Screening crystals that contain silicon for a given minimum direct gap

The task is to find a minimum direct gap of 1.78 eV, within 0.10 eV, among 12 crystals that contain silicon. Candidates are calculated one at a time using revTPSS in VASP 6.6.1. Structures used here come from earlier relaxations with PBE. For every candidate, the mean atomic mass is known beforehand and given below.

| candidate | mean atomic mass (u) |
|---|---|
| Si5Ge (P3m1) | 35.5 |
| HfSi3O8 (Cmmm) | 32.6 |
| SiGeO4 (C222_1) | 27.5 |
| WSiO5 (I4mm) | 41.7 |
| Sc2SiGeO7 (Cm) | 27.5 |
| SiGe2PbO8 (C2) | 42.4 |
| TiSiO4 (P2) | 23.3 |
| TaAlSi2O8 (I-4m2) | 32.7 |
| SiGe (Cm) | 50.4 |
| Ti3Si3N8 (Pm) | 24.3 |
| LaTaSi2O8 (I-4m2) | 42.0 |
| SnSiO4 (P2_1) | 35.1 |

For crystals that contain silicon, earlier results link a higher mean atomic mass to a smaller minimum direct gap in most cases. Candidates are picked with this in mind.

First, SiGe: the result is 0.80 eV.

Since the value is below the target, we turn to SiGe2PbO8, with a lower mean atomic mass of 42.4 u. It returns 1.84 eV.

With this, the crystal that was looked for is found.